# Finding the pressure that gives Y3Si6N11 (P4bm) a chosen density

The question is at which pressure the density of Y3Si6N11 (P4bm) reaches 4.484 g/cm³, within 0.020 g/cm³. Calculations with PBEsol in Quantum ESPRESSO answer it. The permitted settings are 0, 3, 6, 9 and 12 GPa. Runs at other settings are not possible.

At 6 GPa the result is 4.302 g/cm³.

The result up to now is too low. The relevant fact is that pressure raises the density. This points toward 9 GPa. At 9 GPa the value is 4.389 g/cm³.

A linear estimate from the last two runs puts the target near 12.3 GPa. The run is made at 12 GPa, the closest setting. The result is 4.474 g/cm³.

This lies within the tolerance, and the search ends.